Crystals of space group F-43m: screening for a given density

I looked for a crystal among 10 crystals of space group F-43m with a density of 4.77 g/cm³, give or take 0.40 g/cm³. Each candidate was calculated in turn with PBEsol in GPAW.

This table gives the mean atomic mass of each candidate, known before the search.

| candidate | mean atomic mass (u) |
|---|---|
| Cd2AuSn | 135.1 |
| InNiAgAu | 119.6 |
| ZrCo4Mo | 70.5 |
| In5CuSe8 | 90.7 |
| CsRbMnH6 | 31.0 |
| ZrTiO4 | 33.8 |
| SrCaZrTiO6 | 36.3 |
| CaZrPt4 | 151.9 |
| SrTiCuH6 | 22.8 |
| BeFeNiSi | 37.9 |

Among crystals of space group F-43m, a higher mean atomic mass has mostly gone with a higher density in earlier results, so I let that guide which candidate to try.

For ZrTiO4, the first one I calculated, the density is 2.07 g/cm³. To bring the value up I chose ZrCo4Mo, with a higher mean atomic mass (70.5 u). It gives 9.43 g/cm³. From a linear estimate over the last two runs, the mean atomic mass should be about 47.3 u. The closest remaining candidate is BeFeNiSi at 37.9 u, which gives 6.52 g/cm³. To bring the value down I chose SrCaZrTiO6, with a lower mean atomic mass (36.3 u). It gives 4.75 g/cm³. This crystal fits the target within the tolerance, and I stopped the search after four runs.